Which of 15 crystals that contain sodium has a band gap of 1.80 eV, within 0.20 eV? We calculate the band gap for one candidate at a time with mBJ in VASP. The geometries come from an earlier relaxation with PBEsol. As a guide, here is the known mean atomic mass of every candidate.

| candidate | structure | mean atomic mass (u) |
|---|---|---|
| NaAg3S2 | Ibam | 68.45 |
| NaLiP2Se4 | Cm | 50.97 |
| NaSn2BiO6 | R3 | 56.54 |
| KNaSeO4 | P-3m1 | 29.29 |
| Na4ICl3 | Pm-3m | 40.65 |
| NaAgH2O2 | P2_12_12 | 27.48 |
| Na2NbBiO6 | R-3 | 44.39 |
| Na2AlH4ClO4 | P4/nmm | 14.70 |
| NaZnHI2 | Pmmm | 68.64 |
| NaH | rock salt | 12.00 |
| RbNaI2O8 | R-3m | 40.85 |
| Na6S5O | P31m | 26.19 |
| Na2S | antifluorite | 26.01 |
| NaAgH2O2 | Pma2 | 27.48 |
| Na4SeS | P4/mmm | 33.83 |

Earlier results on crystals that contain sodium show mean atomic mass and band gap moving in opposite directions in most cases. So a higher mean atomic mass points to a smaller band gap.

1. The first candidate is NaSn2BiO6. Its band gap comes out as 2.90 eV.
2. The result exceeds the target, so a higher mean atomic mass is needed. NaAg3S2 has 68.45 u and gives 2.25 eV.
3. We need to come down, so we choose NaZnHI2, whose mean atomic mass is higher, at 68.64 u. This gives 1.79 eV.

So this crystal is the one. The search took three runs.